### Finding the biaxial strain in the (001) plane that gives RuOsB4 (Pmm2) its wanted mean nearest-neighbour distance

For RuOsB4 (Pmm2), we search for the biaxial strain in the (001) plane that brings the mean nearest-neighbour distance to 1.90 Å, within 0.01 Å. Each run uses PBEsol in VASP. The available runs use -2, -1, 0, +1 and +2 %, and nothing lies in between.

The search begins at +1 %, which gives 1.95 Å.
The current result is too high. Since stretching a crystal usually moves its atoms apart, the next run moves to 0 %, which gives 1.93 Å.
The value moves toward the target without reaching it. A run further on, at −1 %, returns 1.92 Å.
From a straight line through the last two points, the target lies at about −3.0 %. The nearest setting, −2 %, gives 1.90 Å.
With this value inside the tolerance, no further run is needed.